**Reaching a target mean nearest-neighbour distance in NiIrGe2 (P2_1/c) by adjusting the biaxial strain in the (001) plane**

The target is a mean nearest-neighbour distance of 2.414 Å for NiIrGe2 (P2_1/c), with a tolerance of 0.001 Å. Runs with PET-OMat-S in UPET 0.3.1 are made at different values of the biaxial strain in the (001) plane until it is met. Runs can be carried out at -2.25, -1.5, -0.75 and 0 %, and at no other setting.

Starting at -1.5 %, the calculation returns 2.409 Å.

The value so far is too low. It is known that stretching a crystal usually moves its atoms apart. The next run therefore uses -0.75 %, which gives 2.414 Å.

This meets the target of 2.414 Å within the tolerance. Two runs were needed in total.